Biaxial strain in the (10-10) plane required for a target volume per atom in GaInN2 (P3m1)

Target: a volume per atom of 13.34 Å³ for GaInN2 (P3m1), within 0.02 Å³. Variable: biaxial strain in the (10-10) plane. Method: LDA in GPAW. Runs are available only at -1, 0, +1 and +2 %.

First run, at 0 %: 13.18 Å³. Current result: too low. Because stretching a crystal usually gives it more volume, the search moves to +1 %. Result: 13.34 Å³. The target was 13.34 Å³. This result is within tolerance, and the search stops here.